Which of 15 crystals that contain aluminium has a minimum direct gap of 4.642 eV, within 0.100 eV? The minimum direct gap is determined for one candidate at a time with GPAW using rSCAN. The table below lists the volume per atom of each candidate, taken from earlier calculations.

```
candidate  structure  volume per atom (Å³)
Al3P2N          P3m1                  16.9
Al5GaAs6        Pmm2                  22.9
AlPbS2F       P4/mmm                  17.5
AlGa2BN4          Pm                   9.8
AlBPN           P3m1                  11.4
AlGa3P4         P3m1                  20.5
AlB2As3        I-4m2                  16.5
AlSb        wurtzite                  29.4
Ga3AlN4        P-43m                  11.4
YAlN2           P3m1                  14.1
ScAlN2          P3m1                  12.3
AlBN2            R3m                   8.2
Al4Sb2AsP       P3m1                  25.4
Al2SbAs        P-4m2                  26.0
ScAlN2        P4/mmm                  10.0
```

Among crystals that contain aluminium, earlier results indicate that a larger volume per atom mostly goes together with a smaller minimum direct gap, which served as a guide in selecting the next candidate.

Al5GaAs6 is taken as the first candidate and yields 1.772 eV.

The value lies below the target, which points to a candidate whose volume per atom is smaller. For AlBN2, with 8.2 Å³, the result is 4.636 eV.

This crystal is therefore the one that was sought, and the search ended there.